At what strain along [0001] under uniaxial stress does the mean nearest-neighbour distance of NiMoP2 (P6_3/mmc) reach 2.3290 Å, within 0.0006 Å? We answer this with PBEsol calculations in SIESTA. Calculations can only be run at the following settings: -1.2, 0, +1.2 and +2.4 %.

At +1.2 % the result is 2.3254 Å. So far the result is too low, and stretching a crystal usually moves its atoms apart. That points to +2.4 %, which gives 2.3290 Å. That is within the tolerance of the target, so the search stops here.